Which of 9 crystals of space group I4_1/amd has a minimum direct gap of 3.6 eV, within 0.2 eV? We compute the minimum direct gap one candidate at a time with HSE06 in VASP. These calculations use structures relaxed with r2SCAN.

Each candidate with its known mean atomic mass:

```json
[
  {"candidate": "MgCr2O4", "mean atomic mass (u)": 27.5},
  {"candidate": "LiScO2", "mean atomic mass (u)": 21.0},
  {"candidate": "LiAlO2", "mean atomic mass (u)": 16.5},
  {"candidate": "LuVS4", "mean atomic mass (u)": 59.0},
  {"candidate": "BSbO4", "mean atomic mass (u)": 32.8},
  {"candidate": "Si2Ge", "mean atomic mass (u)": 42.9},
  {"candidate": "LiGaO2", "mean atomic mass (u)": 27.2},
  {"candidate": "LiTlO2", "mean atomic mass (u)": 60.8},
  {"candidate": "LiInO2", "mean atomic mass (u)": 38.4}
]
```

For crystals of space group I4_1/amd, earlier results mostly pair a higher mean atomic mass with a smaller minimum direct gap, and this guides the search.

1. The search begins with LiGaO2, at 5.6 eV.
2. Too high. Next is Si2Ge, with the higher mean atomic mass of 42.9 u, giving 1.1 eV.
3. From a straight line through the last two points, the mean atomic mass should be near 34.2 u. We choose BSbO4, with 32.8 u, and obtain 3.5 eV.

That is within tolerance. This crystal is the one looked for, and the search ends.